Finding a target minimum direct gap among crystals that contain silicon

Among 11 crystals that contain silicon, we look for one with a minimum direct gap of 0.6 eV, within 0.1 eV. We calculate candidates one by one with SCAN in VASP 6.6.1. Before these calculations, we relax the crystal structures with PBEsol. Below we list the mean atomic mass of the candidates, known beforehand.

| candidate | structure | mean atomic mass (u) |
|---|---|---|
| In2SiGeO7 | Cm | 40 |
| SiGe5N8 | F-43m | 36 |
| Sr2Si | Pnma | 68 |
| ZrSiC2 | R3m | 36 |
| Zr3SiO8 | P2/m | 36 |
| SiO2 | P3_221 | 20 |
| Si7Ge | P-4m2 | 34 |
| Ru4Si3Ge | R3 | 70 |
| SiC | P-6m2 | 20 |
| SiGe | Ama2 | 50 |
| Ti3SiO8 | Cmmm | 25 |

Among crystals that contain silicon, a higher mean atomic mass mostly goes with a smaller minimum direct gap, according to earlier results. This guides our next pick. For SiGe5N8, our first candidate, the minimum direct gap is 2.4 eV. The value is too high. Next comes SiGe, whose mean atomic mass of 50 u is higher, and it gives 0.6 eV. The result lies within the tolerance of the target, which makes this the crystal we seek.